We want to know the biaxial strain in its plane for which the ionisation energy of SnS2 (single layer) comes to 6.952 eV within 0.010 eV. Calculations with PBEsol, carried out in GPAW, will tell us. Keep in mind that runs are available only at 0, +0.75, +1.5 and +3 %, so the answer has to be one of these values.

The first calculation, at +0.75 %, yields 6.805 eV.

That is below the target, but one point is not enough to know in which direction to move. A second run at +3 % gives 6.959 eV.

This result is within the tolerance, which completes the search.